## Search for a target elastic constant C33 among crystals of space group P3m1 that contain palladium

Out of 11 crystals of space group P3m1 that contain palladium, I wanted one whose elastic constant C33 came to 361 GPa within 6 GPa. I ran SevenNet-0 calculations in SevenNet, one candidate after another.

For each candidate, the formation energy from earlier calculations is shown in the table.

| candidate | formation energy (eV/atom) |
|---|---|
| PdPtSbI | -0.2627 |
| In2NiAgPd | -0.2317 |
| In2NiAuPd2 | -0.3433 |
| MnCo9PdPt | 0.0136 |
| CoNiPd | 0.1019 |
| Zr3Ni2PdSi3 | -0.5197 |
| Co3Pd4Sn4 | -0.2439 |
| InAuPdSn | -0.3835 |
| NiPdSi | -0.4971 |
| InAgAuPd | -0.1295 |
| Al2Cu2Au3Pd2 | -0.3619 |

For crystals of space group P3m1 that contain palladium, a higher formation energy had mostly gone with a higher elastic constant C33 in earlier results. I chose candidates with that in mind.

1. I started with InAuPdSn, which gave 132 GPa.
2. The result fell short, so the next pick was CoNiPd, which has a higher formation energy (0.1019 eV/atom). That gave 364 GPa.

With this crystal inside the tolerance, the search was complete after two runs.